**A screen of crystals of two elements for a chosen Debye temperature**

Using the unnamed code with PBEsol, we go through 13 crystals of two elements, one at a time, to find a Debye temperature of 530.81 K within 10.00 K. For each candidate, the volume per atom is known from earlier calculations and appears below.

\begin{tabular}{lrr}
\hline
candidate & structure & volume per atom (Å³) \\
\hline
FeIr3 & Cu3Au type & 13.14 \\
Ir2Sb & antifluorite & 18.01 \\
Ta6Nb & R-3 & 17.65 \\
WP & WC type & 14.26 \\
NiO & R-3m & 8.74 \\
In2Ir & P4/mmm & 19.98 \\
Nb2Si & CdI2 type & 17.23 \\
NbPt3 & Cu3Au type & 15.42 \\
TaC & zinc blende & 13.74 \\
HfSi2 & Cmcm & 15.87 \\
V8Au & I4/mmm & 13.36 \\
GdAg & CsCl type & 23.51 \\
In2Rh & P4/mmm & 20.76 \\
\hline
\end{tabular}

For crystals of two elements, earlier results suggest a simple guide: a larger volume per atom usually comes with a lower Debye temperature.

1. The search begins with In2Ir, which gives 246.48 K.
2. Since the result is below the target, we pick a crystal with a smaller volume per atom, namely NiO (8.74 Å³). It gives 532.22 K.

That matches the target of 530.81 K, so this is the crystal we were looking for, found after two runs.